We search 9 crystals of space group R-3m for one with a minimum direct gap of 5.318 eV to within 0.200 eV. Candidates are calculated one after another using PBE0 in VASP 6.6.1. The crystal structures had been relaxed with r2SCAN before these calculations.

The table below lists the known mean atomic mass of every candidate.

```
candidate,mean atomic mass (u)
Y4HfGe3O14,44.4
GaIn3N4,58.8
AlIn3N4,53.4
Na4HgAs2,63.2
Sc5Al3N8,26.1
Na4HgP2,50.6
In3BN4,51.4
Na4HgSb2,76.6
Y4HfSi3O14,38.3
```

Earlier results for crystals of space group R-3m show a tendency for the minimum direct gap to be smaller when the mean atomic mass is higher. This is used to guide the selection. A first calculation for GaIn3N4 yields 2.028 eV. The result lies below the target. Moving to a lower mean atomic mass, we calculate Y4HfGe3O14 (mean atomic mass 44.4 u) and find 6.132 eV. A linear estimate from the last two results places the target near a mean atomic mass of 47.3 u. The closest remaining candidate is Na4HgP2 (50.6 u), which yields 2.459 eV. For the wanted crystal, the guiding rule and the computed results point to a mean atomic mass in the range from 44.4 u to 50.6 u. None of the candidates not yet tried lies within that range, and so the search stops after the three runs. The nearest value we obtained was 6.132 eV, for Y4HfGe3O14.